### Picking out one of the crystals of two elements by its volume per atom

The question is which of 11 crystals of two elements has a volume per atom of 14.128 Å³, within 0.400 Å³. We calculate the volume per atom with AM05 in Quantum ESPRESSO, one candidate at a time. The mean atomic mass of every candidate is known in advance, so here it is.

| candidate | structure | mean atomic mass (u) |
|---|---|---|
| CdPt3 | Cu3Au type | 174.41 |
| GeO2 | P3_221 | 34.88 |
| CdTe | rock salt | 120.00 |
| Au2Pb | cubic Laves | 200.38 |
| AlCu3 | Pm-3n | 54.41 |
| LaZn5 | P6/mmm | 77.63 |
| MoN | P6_3/mmc | 54.98 |
| V3Pb | Pm-3n | 90.01 |
| Al3Pt2 | P-3m1 | 94.22 |
| ZnAg3 | Cu3Au type | 97.25 |
| AlCo | CsCl type | 42.96 |

We can lean on what is known for crystals of two elements. There, those with a higher mean atomic mass have mostly shown a larger volume per atom, and this guides the choice.

For the first run we take CdPt3 and get 15.653 Å³. Since that's too high, we look for a lower mean atomic mass. For CdTe the mean atomic mass is 120.00 u, and the result is 27.311 Å³. Against what the rule of thumb suggests, CdTe takes us further from the target, which shows the mean atomic mass isn't the whole story. Since that's too high, we look for a lower mean atomic mass. For GeO2 the mean atomic mass is 34.88 u, and the result is 14.011 Å³. This is close enough to the target of 14.128 Å³, so the search can stop with this crystal.